## Selection by formation energy within a set of crystals that contain ruthenium

The goal is to find, among 9 crystals that contain ruthenium, a crystal with a formation energy of -0.2715 eV/atom. A deviation of 0.0300 eV/atom is accepted. The formation energy of each candidate is computed separately with revPBE in the unnamed plane-wave code. For each candidate, the mean nearest-neighbour distance is already available from earlier calculations. These values are collected in the following table.

| candidate | structure | mean nearest-neighbour distance (Å) |
|---|---|---|
| NbRuMo | P3m1 | 2.7264 |
| Sc2Fe3Ru3C2 | P-4m2 | 2.1380 |
| KLaRuO4 | I4mm | 2.1261 |
| AlRuO3 | cubic perovskite | 2.0205 |
| RuSi2 | fluorite | 2.4667 |
| Sc2Pd3Ru3C2 | P-4m2 | 2.2371 |
| Sc2Co3Ru3C2 | P-4m2 | 2.1310 |
| Sc2Cu3Ru3C2 | P-4m2 | 2.1715 |
| Lu2Ru3Si5 | Ibam | 2.5112 |

Earlier results indicate a rule for crystals that contain ruthenium. Those with a larger mean nearest-neighbour distance mostly show a higher formation energy. The search relies on this rule.

The calculation for Sc2Fe3Ru3C2 comes first. It yields -0.2123 eV/atom. This is too high. A crystal with a smaller mean nearest-neighbour distance is next: KLaRuO4, with 2.1261 Å. It gives -1.7646 eV/atom. The result falls short of the target. So we choose Sc2Co3Ru3C2, whose mean nearest-neighbour distance is larger at 2.1310 Å. Its result is -0.2863 eV/atom. This crystal meets the requirement. The search ends after three runs.